It is to be determined at which biaxial strain in the (001) plane a minimum direct gap of 4.96 eV ± 0.01 eV is obtained for Si2GeN4 (P2_1/m). HSE06@PBE calculations are run in GPAW 26.7.0 for this. All structures had been relaxed beforehand, with PBE. Runs can be performed at the following settings only: -0.8, 0, +0.8 and +1.6 %.

The search is started at -0.8 %, where 5.06 eV results. Too high a value was returned by the first run, made at an extreme setting. This left settings on a single side, of which 0 % was taken next. It gave 5.02 eV. The direction was right, but the step was too short. A run further on, at +0.8 %, gives 4.96 eV. The result lies close enough to the target, and no further runs are needed. In total, three runs were made.